**Crystals that contain lanthanum with a desired elastic constant C33**

Among 10 crystals that contain lanthanum, we seek one with an elastic constant C33 of 47.64 GPa ± 4.00 GPa, computing candidates in turn with MACE-MPA-0 using MACE.

The volume per atom of each candidate is known from earlier calculations, as listed below.

| candidate | structure | volume per atom (Å³) |
|---|---|---|
| LaCrSi | P4/nmm | 21.04 |
| La2CoNiTe6 | R-3 | 26.46 |
| LaAl2C | P6_222 | 17.24 |
| LaScIn2O6 | P-6m2 | 15.09 |
| LaYSb2 | R-3m | 32.54 |
| LaCu2PS2 | I4/mmm | 22.87 |
| La2ZnMo3O10 | I-4m2 | 13.71 |
| KLaTi2O6 | P4/mmm | 12.21 |
| Cs2NaLaCl6 | P4/mmm | 35.30 |
| La4P2S3 | P-6m2 | 28.93 |

Earlier results for crystals that contain lanthanum show that a larger volume per atom mostly goes with a lower elastic constant C33, which guides the choice.

The first candidate, LaScIn2O6, gives 173.34 GPa. Since the value lies above the target, we turn to La4P2S3, whose volume per atom is larger at 28.93 Å³. It gives 99.04 GPa. To lower the result, the next candidate has a larger volume per atom: Cs2NaLaCl6 at 35.30 Å³, yielding 49.97 GPa. This crystal fulfils the requirement, and the search is complete after three runs.